This search targets an in-plane stress of 3.14 GPa (within 0.70 GPa) for HfO2 (P4_2/nmc) by varying the biaxial strain in the (100) plane. All runs use rev-vdW-DF2 in VASP 6.6.1. I could only run calculations at -2.4, -1.2, +1.2 and +2.4 %, so the answer is restricted to these settings.

The initial run at +2.4 % gives a value of 6.07 GPa.

At this point my result was too high. It is known that more stretching needs more tensile stress, so the next setting I chose was −1.2 %, and it yielded −3.90 GPa.

Following a straight line through the last two runs, the target should lie near +1.3 %. The nearest available setting, +1.2 %, gives 3.33 GPa.

This matches the target of 3.14 GPa within the tolerance, so I stopped the search after three runs.